The target is a density of 3.767 g/cm³ for AlSb (zinc blende), within 0.030 g/cm³, and the setting to be found is the share of Sb replaced by As. All runs use r2SCAN in VASP. Calculations can be run only at the following settings: 0, 25, 50, 75 and 100 %.

The search begins at 25 %. The result is 4.098 g/cm³. That is above the target, but one point does not tell which way to go. A run at 75 % gives 3.860 g/cm³.

The straight line through the last two points crosses the target at about 95 %. Running at 100 %, the closest available setting, gives 3.701 g/cm³. No available setting meets the tolerance. The target of 3.767 g/cm³ lies between the results for the neighbouring settings 75 % and 100 %, but neither result is close enough. The nearer one is 100 %, at 3.701 g/cm³. A straight line between the two results reaches 3.767 g/cm³ at about 90 %.